## Among crystals of three elements: a crystal with a specified Debye temperature

This brief searches 12 crystals of three elements for a Debye temperature of 295.70 K within 20.00 K. Candidates are calculated one by one with PBEsol in VASP 6.6.1. The candidates are listed below with their mean atomic mass, which is already known.

| candidate | structure | mean atomic mass (u) |
|---|---|---|
| TlBiSe2 | R-3m | 142.83 |
| MgPdF6 | R-3 | 30.59 |
| HfTi2N3 | Immm | 52.71 |
| B3SbO6 | C2 | 25.02 |
| ZrTi3O8 | C222 | 30.23 |
| Al5InAs6 | Pmm2 | 58.27 |
| InCuPt2 | P4/mmm | 142.13 |
| PbGeO3 | C2/m | 65.57 |
| Al4PN3 | Pm | 22.62 |
| NaLaS2 | R-3m | 56.51 |
| Zr2SiN4 | spinel | 38.08 |
| AlCuO2 | R-3m | 30.63 |

In crystals of three elements, as earlier results show, a lower Debye temperature mostly accompanies a higher mean atomic mass. The search uses this as a guide.

Starting with Zr2SiN4, the calculated Debye temperature is 713.37 K.

Above target. Next is InCuPt2, whose mean atomic mass is higher, at 142.13 u. It returns 287.69 K.

The search ends with this crystal, which meets the target after two runs.